Finding the biaxial strain in the (001) plane that gives Ti2ZnPd (P4/mmm) the wanted maximum zone-centre phonon frequency without LO shift

At which biaxial strain in the (001) plane does the maximum zone-centre phonon frequency without LO shift of Ti2ZnPd (P4/mmm) reach 204.42 cm⁻¹, within 0.60 cm⁻¹? I answer this question with MACE-MPA-0 calculations in MACE. I can only run the calculation at the following settings: -1, 0, +1 and +2 %.

My first run is at 0 %. The result is 211.12 cm⁻¹. That is too high, and a single run does not tell me which way to go, so I make a second run at -1 %. It gives 215.45 cm⁻¹.

Fitting a straight line through the two latest runs, I estimate +1.5 %. At +2 %, the closest setting available, the value is 204.43 cm⁻¹. This is within the tolerance, so the search ends here.

To close, I list the runs described above in the table below, kept in the order in which I ran them.

| strain (%) | max. phonon at Γ, no LO shift (cm⁻¹) |
|---|---|
| 0 | 211.12 |
| -1 | 215.45 |
| 2 | 204.43 |